The ionisation energy of films that contain aluminium and the search for a target value

I wanted to find out which of 13 films that contain aluminium had an ionisation energy of 5.978 eV, within 0.100 eV. The candidates were calculated one at a time with PBEsol in Quantum ESPRESSO 7.5. For each candidate, the band gap was known from earlier calculations. The values were as follows.

\begin{tabular}{lrrr}
\hline
candidate & crystal structure & film & band gap (eV) \\
\hline
Al2In3P5(100) & I-4m2 & 6.1 Å & 0.3 \\
Al3Ga2As2P3(010) & Cm & 7.8 Å & 1.1 \\
Li4TaAlO6(010) & Amm2 & 5.2 Å & 3.2 \\
Ga3AlN4(010) & Cm & 6.3 Å & 2.1 \\
LiAlF4(110) & P-43m & 11.7 Å & 6.5 \\
AlIn2SbP2(010) & Imm2 & 4.2 Å & 0.9 \\
CaAlAs(11-20) & P3m1 & 7.9 Å & 0.3 \\
ScAlTeC(11-20) & R3m & 3.8 Å & 1.4 \\
Al2Ga2GeO8(001) & C2/m & 22.9 Å & 1.5 \\
Sc2AlN3(100) & Cmc2\_1 & 5.3 Å & 0.9 \\
AlSb(11-20) & wurtzite & 8.7 Å & 1.2 \\
AlInCu2O4(10-10) & P-3m1 & 13.3 Å & 0.4 \\
AlGaHgO4(11-20) & R3m & 6.3 Å & 1.7 \\
\hline
\end{tabular}

Earlier results showed a trend for films that contain aluminium: those with a larger band gap mostly had a higher ionisation energy. This guided which candidate was tried.

1. The first calculation was for LiAlF4(110), and the result was 9.729 eV.
2. This was too high, so a crystal with a smaller band gap was chosen next: Ga3AlN4(010), whose band gap was 2.1 eV. It gave 5.938 eV.

This identified the crystal that had been sought, so no more candidates were checked.